This section determines the biaxial strain in the (0001) plane at which the minimum direct gap of SiSn (wurtzite) reaches 0.705 eV, within 0.010 eV. The answer is obtained from HSE06 calculations in PySCF 2.15.1. Geometries were taken from a prior relaxation with PBE. The available runs are restricted to the settings -0.5, 0, +0.5 and +1 %.

The first run, at +0.5 %, gives 0.615 eV. The result lies below the target. To establish the direction, a second calculation is carried out at 0 %, which yields 0.701 eV. This meets the target within the tolerance, and the search is concluded.